# Locating the share of In replaced by Al at which In2PO5 (P-1) reaches a target volume per atom

This section determines the share of In replaced by Al that gives In2PO5 (P-1) a volume per atom of 10.06 Å³, within 0.10 Å³, from r2SCAN calculations in VASP 6.6.1. The available settings are limited to 0, 25, 50, 75 and 100 %.

At 100 %, the first calculation yields 9.72 Å³. Because the first run already sits at the end of the available range and its result is too low, the search continues on the one remaining side with 50 %, which yields 11.53 Å³. The target lies between the results at 50 % and 100 %, so we next run 75 %, which lies between them. It gives 10.26 Å³. No setting meets the tolerance. The target of 10.06 Å³ lies between the results for 75 % and 100 %, which are neighbouring settings, but neither result falls within the tolerance. The closer of the two is 75 %, with 10.26 Å³. A linear interpolation between the two results reaches the target at about 84 %.